The aim is to identify, among 8 crystals that contain nitrogen, one with a minimum direct gap of 2.0 eV within 0.1 eV, and to this end the candidates are calculated one at a time with mBJ in VASP 6.6.1. Structural relaxation had been performed earlier with PBE, and the resulting crystal structures were used as they were. The table below lists the candidates together with their mean atomic mass, which is already known.

```
candidate   structure  mean atomic mass (u)
Sc6InN7          C2/m                 34.47
ZnSiN2         Pna2_1                 30.37
Si2GeN4            Cc                 26.40
Al2GaInN4          Pm                 36.82
ScGa2BN4           Pm                 31.41
Al2GaIn2N5         Cm                 42.34
Zr3Si3N8           R3                 33.57
YSc2N3           Immm                 36.81
```

The choice of candidates is guided by earlier results for crystals that contain nitrogen, in which the minimum direct gap is mostly smaller where the mean atomic mass is higher.

Starting with YSc2N3, the calculation gives a minimum direct gap of 1.5 eV. With the value too low, the next choice is Zr3Si3N8, which has a lower mean atomic mass of 33.57 u and gives 3.2 eV. Since this is too high, a crystal with a higher mean atomic mass is taken next: Sc6InN7, with a mean atomic mass of 34.47 u, which gives 2.0 eV. This is accordingly the crystal that the search set out to find.